# Finding the share of Pt replaced by Ni at which Pt4Si3Ge (Pm) attains a chosen formation energy

This section concerns the share of Pt replaced by Ni needed for the formation energy of Pt4Si3Ge (Pm) to reach −0.551 eV/atom, within a tolerance of 0.009 eV/atom. I ran SevenNet-0 calculations in SevenNet at successive settings. Calculations can be carried out only at the following settings: 0, 25, 50, 75 and 100 %.

The first run, at 75 %, gave −0.504 eV/atom. The result is too high, but one point cannot show the direction of change, so I added a run at 50 %. This gave −0.546 eV/atom. This is close enough to −0.551 eV/atom to fall within the tolerance, so no further runs were needed.